The pressure at which the volume per atom of Co11Rh (Pmm2) reaches 9.911 Å³, within 0.030 Å³, is sought here by calculations with PET-OMat-S in UPET 0.3.1. The settings considered here are restricted to 0, 5, 10, 15 and 20 GPa.

An initial run is made at 0 GPa and results in 11.127 Å³. It is known that pressure lowers the volume per atom. With the current value too high, the calculation was therefore repeated at 10 GPa, which yielded 10.137 Å³. The last step went in the right direction but not far enough, so 15 GPa is tried next. It gives 9.986 Å³. The previous step fell short in the right direction. The next run is therefore made at 20 GPa, giving 9.858 Å³. The target of 9.911 Å³ lies between the results for the neighbouring settings 15 GPa and 20 GPa, but neither result falls within the tolerance. The closest is 20 GPa, with 9.858 Å³. Linear interpolation between the two results places the target at about 17.9 GPa.